Calculations with PBEsol in the unnamed plane-wave code are used to find a suitable strain along [110] under uniaxial stress for TiAl (P4/mmm). The target is a product of resistivity and mean free path of 8.52 ×10⁻¹⁶ Ω m². The tolerance is 0.01 ×10⁻¹⁶ Ω m². Runs are possible only at the following settings: -1, 0, +1 and +2 %.

The first run is at 0 %. It gives 8.62 ×10⁻¹⁶ Ω m². The result lies above the target. The direction of change is not yet known. The next run, at +2 %, gives 8.68 ×10⁻¹⁶ Ω m². The search reverses direction. The next run uses -1 %. It yields 8.52 ×10⁻¹⁶ Ω m². The result matches the target of 8.52 ×10⁻¹⁶ Ω m² within the tolerance. No further runs are needed.